### Finding the strain along [0001] under uniaxial stress at which InAlN2 (P3m1) reaches a target mean nearest-neighbour distance

At which strain along [0001] under uniaxial stress does the mean nearest-neighbour distance of InAlN2 (P3m1) reach 1.978 Å, within 0.001 Å? This question is answered by calculations with SevenNet-l3i5 in SevenNet. Only the settings -1, -0.5, 0, +0.5 and +1 % can be used in the calculations.

Starting at 0 %, the value comes out as 1.974 Å. Because the current value is too low and stretching a crystal usually moves its atoms apart, the setting is moved accordingly. The run at +0.5 % gives 1.976 Å.

According to a straight line through the last two points, the target lies at roughly +1.00 %. At +1 %, the nearest available setting, the value is 1.978 Å. This result lies within the tolerance of the target, and the search ends here.